The goal is to find the strain along [1-100] under uniaxial stress at which the transverse strain of W2Se3S (P3m1) comes to −0.078 %, give or take 0.020 %. The tool for this is PBE+D3(BJ), run in VASP 6.6.1. Runs were possible at a fixed set of values, namely -1, -0.5, +0.5 and +1 %.

The first run, at −0.5 %, gives 0.078 %. A known effect guides the next step: a crystal that is stretched in one direction usually shrinks across it. The value so far is too high. So the search moves to +1 %. That run gives −0.171 %.

By a linear estimate, the target lies near +0.44 %. The next run uses the closest setting, +0.5 %. It returns −0.089 %. That counts as a match for −0.078 %. The search stops after three runs.